# Search over share of Se replaced by S for the mean nearest-neighbour distance of YCuSeO (P4/nmm)

The aim was a mean nearest-neighbour distance of 2.325 Å for YCuSeO (P4/nmm), with a tolerance of 0.001 Å, reached by varying the share of Se replaced by S. All runs were done in the unnamed code at the r2SCAN level. Runs were available for 0, 25, 50, 75 and 100 %, and only for these.

A first run was made at 0 %. It gave 2.368 Å. Next came 50 %, which gave 2.325 Å. It was chosen because the first run, made at an extreme setting, had given a value that was too high, leaving settings on one side only. This lay close enough to 2.325 Å, and the search was ended after two runs.